We look for a crystal with an elastic constant C11 of 167.84 GPa, allowing 5.00 GPa. There are 10 candidates, all crystals that contain gallium. The calculations use SevenNet-l3i5+D3(BJ) in SevenNet, one candidate at a time. The table below gives the formation energy for each candidate. The values come from earlier calculations.

```
candidate	structure	formation energy (eV/atom)
GaAlAs2	P3m1	-0.3688
Al2Ga6TeSe7	P3m1	-0.5441
Ga2InP3	P6_3mc	-0.2919
ZnGaTlO4	R3m	-1.3580
Al2GaInN4	P-42m	-0.8729
GaInS2	P6_3mc	-0.6338
Y2GaInN4	P-42m	-0.8362
GaInSe2	P-6m2	-0.5047
Ga3InSe4	P3m1	-0.5245
GaInS2	R3m	-0.6305
```

Earlier results for crystals that contain gallium show that a higher formation energy mostly goes with a lower elastic constant C11. We use this to choose.

1. GaInS2 (P6_3mc) is calculated first. Its elastic constant C11 is 79.63 GPa.
2. The value is too low. A lower formation energy should help, so we try Al2GaInN4 (-0.8729 eV/atom). It gives 238.14 GPa.
3. Draw a straight line through the last two results. It meets the target at a formation energy of about -0.7669 eV/atom. So we try Y2GaInN4, whose formation energy is -0.8362 eV/atom. It gives 164.60 GPa.

The result meets 167.84 GPa. This is the crystal we sought, found after three runs.